At which pressure does the lattice parameter a of Cd5TeSe2S2 (I-4m2) come to 4.257 Å, within 0.002 Å? This is answered by PBEsol calculations carried out in Quantum ESPRESSO. Only 0, 0.5, 1 and 2 GPa are supported as settings for new runs.

Starting at 1 GPa, the result is 4.279 Å.
It is known that pressure usually shortens the lattice parameters. With the current value too high, 2 GPa was therefore chosen next, and 4.257 Å was obtained.
With this, 4.257 Å is matched within the tolerance after two runs, and the search is closed.